The target is a density of 9.75 g/cm³ ± 0.03 g/cm³ for TiTa2Nb3N6 (P3m1). The required biaxial strain in the (0001) plane is found from r2SCAN runs in VASP 6.6.1. Calculations are available only at -1.6, -0.8, 0, +0.8 and +1.6 %.

Starting at -1.6 % gives 10.29 g/cm³. With the value too high, the next step follows from physics: stretching a crystal usually lowers its density. Hence 0 %, giving 10.02 g/cm³. The last two results, joined by a straight line, meet the target near +1.60 %. At +1.6 %, the closest available setting, the value is 9.75 g/cm³. This meets the target of 9.75 g/cm³ within tolerance, ending the search after three runs.